Matching a required electron affinity within films that contain arsenic

Among 10 films that contain arsenic, an electron affinity of 3.540 eV, within 0.020 eV, is sought. Each candidate is calculated in turn with PBEsol in SIESTA 5.4.2.

The band gap of each candidate, known from earlier calculations, is listed below.

| candidate | crystal structure | film | band gap (eV) |
|---|---|---|---|
| Al2GaSbAs2(11-20) | P3m1 | 8.3 Å | 0.85 |
| GaInBiAs(11-20) | P3m1 | 6.5 Å | 0.51 |
| GaAlAs2(11-20) | R3m | 4.0 Å | 1.74 |
| Ge15As2N18(0001) | – | 8 Å, As at the surface | 0.85 |
| In3Sb2As(11-20) | P3m1 | 9.0 Å | 0.83 |
| Al2GaAs2P(11-20) | P3m1 | 4.0 Å | 1.89 |
| Al3InAs4(010) | Cm | 4.1 Å | 1.96 |
| Ga2InSbAs2(11-20) | P3m1 | 4.3 Å | 1.44 |
| AlGa2SbAs2(11-20) | P3m1 | 4.1 Å | 1.60 |
| Ga3Sb2As(11-20) | P3m1 | 8.5 Å | 0.76 |

Earlier results for films that contain arsenic show that a larger band gap mostly goes with a smaller electron affinity. This guides the choice of candidates. For Al2GaAs2P(11-20), the first candidate, the electron affinity is 3.609 eV. Too high. Next is a crystal with a larger band gap: Al3InAs4(010), at 1.96 eV. It gives 3.554 eV. This is within the tolerance, and the search stops at this crystal after two runs.